Objective: find the biaxial strain in the (010) plane at which the volume per atom of SiO2 (C222_1) reaches 15.83 Å³ within 0.03 Å³. Each run is an HSE06 calculation in VASP. Runs are available only at the following settings: 0, +0.8, +1.6 and +2.4 %.

Run 1, at 0 %: 15.59 Å³. Because stretching a crystal usually gives it more volume, and the value obtained so far is too low, the search moves to +0.8 %. This run gives 15.81 Å³. The search is terminated: the tolerance is satisfied after two runs.